# Searching crystals of two elements for a target maximum zone-centre phonon frequency without LO shift

The task is to find, among 13 crystals of two elements, a crystal with a maximum zone-centre phonon frequency without LO shift of 209.37 cm⁻¹, to within 10.00 cm⁻¹. Each candidate is calculated separately with SG4 in VASP 6.6.1. The following table gives the known mean atomic mass for each candidate.

<table>
<tr><th>candidate</th><th>mean atomic mass (u)</th></tr>
<tr><td>AlGa (Cmcm)</td><td>48.4</td></tr>
<tr><td>RhSn (NiAs type)</td><td>110.8</td></tr>
<tr><td>AgPt3 (Cu3Au type)</td><td>173.3</td></tr>
<tr><td>HgTe (zinc blende)</td><td>164.1</td></tr>
<tr><td>GeO2 (P3_121)</td><td>34.9</td></tr>
<tr><td>ZnS (wurtzite)</td><td>48.7</td></tr>
<tr><td>PdSn (NiAs type)</td><td>112.6</td></tr>
<tr><td>GaAs (zinc blende)</td><td>72.3</td></tr>
<tr><td>AuSn (NiAs type)</td><td>157.8</td></tr>
<tr><td>AlP (P6_3/mmc)</td><td>29.0</td></tr>
<tr><td>NiSn (NiAs type)</td><td>88.7</td></tr>
<tr><td>AlSb (Cmcm)</td><td>74.4</td></tr>
<tr><td>PbTe (rock salt)</td><td>167.4</td></tr>
</table>

Among crystals of two elements, a higher mean atomic mass has mostly gone with a lower maximum zone-centre phonon frequency without LO shift in earlier results. The search uses this to choose candidates.

Starting with NiSn, we get 264.27 cm⁻¹. The value is too high. RhSn, with a higher mean atomic mass of 110.8 u, comes next and gives 211.42 cm⁻¹. This crystal meets the target of 209.37 cm⁻¹, and the search stops here.